**Search over strain along [010] under uniaxial stress for a chosen volume per atom of Mg4ZnPd (C2/m)**

I looked for the strain along [010] under uniaxial stress that gives Mg4ZnPd (C2/m) a volume per atom of 18.659 Å³, allowing 0.006 Å³ either way. The calculations use PBE in VASP. The available runs cover -1, -0.5, 0, +0.5 and +1 % and nothing in between.

My first calculation is at 0 %. It gives 18.693 Å³. At this point the value was too high, and it is known that stretching a crystal usually gives it more volume. Following that, I tried -1 %, which gave 18.633 Å³. Drawing a straight line through the last two results puts the target at about -0.57 %. At -0.5 %, the nearest setting I can use, the result is 18.661 Å³. This lies close enough to the target of 18.659 Å³, and I stopped after three runs.